Our aim is a lattice parameter a of 5.931 Å for TiTa2NbO8 (Immm), within 0.003 Å. The setting to vary is the pressure, and each run is a MACE-MPA-0 calculation in MACE 0.3.16. Runs can be done at 0, 2, 4 and 6 GPa, but not at any setting in between or beyond.

The search begins at 2 GPa, with a result of 5.948 Å. The value we have is too high, and we know that pressure usually shortens the lattice parameters. That points us to 6 GPa. This run gives 5.916 Å.

A straight line through the last two runs reaches the target at about 4.1 GPa. The nearest available setting is 4 GPa, which gives 5.931 Å. This result is close enough, so no further runs are needed.